Among 8 crystals that contain silver, one with a density of states near the Fermi level of 0.16 states/eV per atom is wanted. Results within 0.01 states/eV per atom count as a match. The density of states near the Fermi level comes from rev-vdW-DF2 calculations in Quantum ESPRESSO 7.5, done for one candidate after another. The next table shows one value per candidate. It is the mean nearest-neighbour distance, taken from earlier calculations.

| candidate | mean nearest-neighbour distance (Å) |
|---|---|
| In2CuAg (P4mm) | 2.799 |
| CuAgSn2 (P4mm) | 2.815 |
| InAg3 (Cu3Au type) | 2.963 |
| InAgSi (I4mm) | 2.876 |
| CuAgB2C2 (P-3m1) | 1.912 |
| CoAgTe4 (P2/m) | 2.610 |
| AgAuB2C2 (P-3m1) | 1.970 |
| InAgB2C2 (P-3m1) | 2.010 |

Earlier results for crystals that contain silver show a trend. Those with a larger mean nearest-neighbour distance mostly have a higher density of states near the Fermi level. We use this to guide the choice.

1. The first candidate is In2CuAg. Its density of states near the Fermi level comes out as 0.37 states/eV per atom.
2. The last result is above the target. So I looked for a smaller mean nearest-neighbour distance. InAgB2C2 has a mean nearest-neighbour distance of 2.010 Å and gives 0.18 states/eV per atom.
3. I drew a straight line through the last two results. It meets the target at a mean nearest-neighbour distance of roughly 1.927 Å. CuAgB2C2 is nearest to this, with 1.912 Å, and gives 0.16 states/eV per atom.

The target of 0.16 states/eV per atom is met within the tolerance. The search over crystals took three runs.